### Finding the biaxial strain in the (100) plane at which NbAl3Mo4 (P4/mmm) reaches a target mean nearest-neighbour distance

At what biaxial strain in the (100) plane does NbAl3Mo4 (P4/mmm) reach a mean nearest-neighbour distance of 2.6038 Å, within 0.0010 Å? Calculations with PBEsol in VASP can answer that, as follows. The set of settings is fixed at -1.5, -1, -0.5 and 0 %, and runs outside that set are not possible.

The first calculation is at -0.5 % and yields 2.6226 Å.

Here it helps to recall that stretching a crystal usually moves its atoms apart. The value is currently too high, so the next run uses -1 % and gives 2.6129 Å.

A linear estimate based on the last two runs suggests -1.47 %. The closest setting is -1.5 %, and the calculation there gives 2.6032 Å.

That counts as a match for the target, and the search is finished after three runs.

Here are all the runs described above, in the order they were made:

```
strain (%)  mean nearest-neighbour distance (Å)
-0.5                                     2.6226
-1                                       2.6129
-1.5                                     2.6032
```